**Finding the pressure that gives Hg2BiBr (R-3m) a chosen mean nearest-neighbour distance**

The goal is to find the pressure that gives Hg2BiBr (R-3m) a mean nearest-neighbour distance of 3.02 Å, within 0.01 Å. Calculations with PBE in the unnamed code are used for this. The calculations can only be done at 0, 2, 4 and 6 GPa.

A first run is made at 0 GPa. It gives 3.11 Å.

So far the result is too high. Since pressure usually brings the atoms closer together, the next setting should be 2 GPa. The run with 2 GPa gives 3.06 Å.

A straight line through the last two runs reaches the target at about 3.6 GPa. The nearest available setting is 4 GPa. It gives 3.02 Å.

This result is within the tolerance of the target. The search ends here.